Matching a required formation energy within crystals of space group I-42m

The task is to find, among 9 crystals of space group I-42m, one whose formation energy equals -3.19 eV/atom within 0.07 eV/atom. Each candidate is calculated in turn with MACE 0.3.16 at the MACE-MPA-0 level. In the following table, the volume per atom known from earlier calculations is shown for each candidate.

```json
[
  {"candidate": "BaCaTa2O6", "volume per atom (Å³)": 13.424},
  {"candidate": "Cs3NbO8", "volume per atom (Å³)": 20.001},
  {"candidate": "CaZr2PbO6", "volume per atom (Å³)": 14.113},
  {"candidate": "Hf3SnO8", "volume per atom (Å³)": 11.441},
  {"candidate": "ZrHf2NbO8", "volume per atom (Å³)": 11.377},
  {"candidate": "YTlSn2O6", "volume per atom (Å³)": 13.651},
  {"candidate": "ZrNb2SnO8", "volume per atom (Å³)": 11.457},
  {"candidate": "Au2HgSnSe4", "volume per atom (Å³)": 28.936},
  {"candidate": "KScZr2O6", "volume per atom (Å³)": 13.349}
]
```

For crystals of space group I-42m, a higher formation energy has mostly been found together with a larger volume per atom in earlier results, and candidates are chosen on this basis. Starting with Cs3NbO8, the result is -1.54 eV/atom. The value exceeds the target. Next, ZrHf2NbO8 is chosen for its smaller volume per atom (11.377 Å³), and -3.36 eV/atom is obtained. A straight line through the last two results puts the target at a volume per atom of about 12.183 Å³. Of the remaining candidates, ZrNb2SnO8 comes nearest (11.457 Å³) and gives -2.54 eV/atom. Since the result is too high, a smaller volume per atom is required. The candidate Hf3SnO8 (11.441 Å³) gives -3.18 eV/atom. This is the crystal that was sought, and the search ends after four runs.